Using GPAW with local orbitals with PBE, we change the share of Zn replaced by Ga for MgZn2O3 (Cm) until its maximum gap near the Fermi level lies within 0.020 eV of 1.455 eV. Structures were relaxed beforehand with PBEsol. No setting other than 0, 8.33, 12.5 and 25 % can be run.

At 25 %, the first result is 0.994 eV. Since the first run, at an extreme setting, came out too low, the search can only move in one direction. 8.33 % is next and yields 1.328 eV.

The linear estimate from the last two runs is about 2.0 %, so the next run is at 0 %, the closest available setting: 1.461 eV. The result is close enough to 1.455 eV, and the search ends here.

For reference, the following table collects the runs described above in the order in which they were made.

```
share replaced (%)  max. gap near the Fermi level (eV)
25                                               0.994
8.33                                             1.328
0                                                1.461
```